Determination of the strain along [010] under uniaxial stress at which Ge2N2O (Imm2) reaches a target uniaxial stress

The question is at which strain along [010] under uniaxial stress the uniaxial stress of Ge2N2O (Imm2) equals 3.8 GPa, to within 0.4 GPa. It is answered by PBEsol+D3(BJ) calculations carried out in VASP. Runs are available only at the following settings: -3, -1.5, +1.5 and +3 %.

Starting at +1.5 %, the result is 1.9 GPa. The current result is too low. It is known that more stretching needs more tensile stress. Accordingly, +3 % is chosen next. Result: 3.9 GPa. The search is terminated: the tolerance is satisfied after two runs.